# Screening crystals that contain molybdenum for a chosen density of states at the Fermi level

One at a time, 13 crystals that contain molybdenum are calculated with PBE+D3(BJ) in GPAW until one has a density of states at the Fermi level of 0.84 states/eV per atom, within 0.02 states/eV per atom.

The table lists the volume per atom of each candidate from earlier calculations.

| candidate | structure | volume per atom (Å³) |
|---|---|---|
| TaMoSe3S | P3m1 | 19.9 |
| TaMoSe2S2 | P3m1 | 19.3 |
| TaMoTeSe3 | P3m1 | 21.5 |
| NbMoS4 | P-6m2 | 17.9 |
| NbMoTeSe3 | P3m1 | 21.4 |
| TiMoS4 | P-6m2 | 17.7 |
| NbMoSe2S2 | P-6m2 | 19.1 |
| NbMoSe2S2 | P3m1 | 19.1 |
| ReMoSe2S2 | P3m1 | 18.1 |
| TaMoSe4 | Cm | 20.2 |
| VMoSe3S | P3m1 | 18.8 |
| MoSnSe2S2 | P-6m2 | 20.6 |
| TiMoSe2S2 | P-6m2 | 19.0 |

The choice is guided by earlier results for crystals that contain molybdenum: where the volume per atom is larger, the density of states at the Fermi level is mostly higher as well.

1. The first result, for TiMoS4, is 0.23 states/eV per atom.
2. That is too low, so a crystal with a larger volume per atom comes next: TaMoTeSe3, with 21.5 Å³. It gives 0.85 states/eV per atom.

The search therefore ends here with the crystal sought.